**Finding the pressure that gives Ta2Nb2CN3 (I4/mmm) a target lattice parameter c**

For Ta2Nb2CN3 (I4/mmm), I need the pressure that brings the lattice parameter c to 8.8607 Å, within 0.0050 Å. The runs use CHGNet 0.3.0 in the chgnet package. The available settings are 0, 2.5, 5, 7.5 and 10 GPa, and nothing in between.

Starting point 0 GPa. Result: 8.9365 Å. I need to correct a value that is too high. Given that pressure usually shortens the lattice parameters, the setting to try is 5 GPa. It yields 8.8915 Å. A linear estimate gives about 8.4 GPa. I take 7.5 GPa, the nearest setting, and get 8.8597 Å. That meets the target of 8.8607 Å, and I end the search.

The table lists every run so far, in the order of execution.

```
pressure (GPa)   c (Å)
0               8.9365
5               8.8915
7.5             8.8597
```